We searched for the biaxial strain in the (110) plane that gave SiC (zinc blende) a phonon-limited electron mobility at 300 K of 1711 cm²/(V s), within 20 cm²/(V s). The calculations used PBEsol in Quantum ESPRESSO. Mobilities combine HSE06 bands (VASP) with GGA electron–phonon couplings (Quantum ESPRESSO). Runs were possible only at 0, +1, +2 and +3 %.

We started at 0 %. The result was 2070 cm²/(V s). The first run sat at the edge of the available settings, and its value came out too high. That left one side to search. +2 % came next and gave 1885 cm²/(V s). We drew a straight line through the last two results. It hit the target near +3.9 %. We ran the closest setting, +3 %, and got 1720 cm²/(V s). The target of 1711 cm²/(V s) was met at +3 %, with 1720 cm²/(V s). That took three runs.